### Searching crystals of space group Cmc2_1 for a target band gap

Which of 11 crystals of space group Cmc2_1 has a band gap of 1.3 eV, within 0.1 eV? To find out, we calculate the band gap with WC in SIESTA 5.4.2 for one candidate after another. The atomic positions and cell shapes were taken from a prior relaxation with PBEsol. Each candidate's mean atomic mass is known in advance and appears in the table below.

```
candidate  mean atomic mass (u)
Ga2InN3                    49.4
Si2N2O                     20.0
MnSe                       67.0
La2Ti2O7                   44.1
MgZn2O3                    33.8
MgZnCdO3                   41.7
MgCdHgO3                   64.2
MnTe                       91.3
PdBi                      157.7
Ti2N2O                     27.9
BaCa2As2                   73.5
```

For crystals of space group Cmc2_1, earlier results suggest that a higher mean atomic mass usually comes with a smaller band gap, and the search follows this.

We start with MgZn2O3. Its band gap is 1.7 eV.

The value is too high, which points to a higher mean atomic mass. The next choice, La2Ti2O7 at 44.1 u, yields 2.8 eV.

La2Ti2O7 moves the result away from the target, against what its mean atomic mass would suggest. The search continues with this in mind. Since the result exceeds the target, the next choice is MnTe, whose mean atomic mass of 91.3 u is higher. It yields 1.4 eV.

The search therefore ends with this crystal.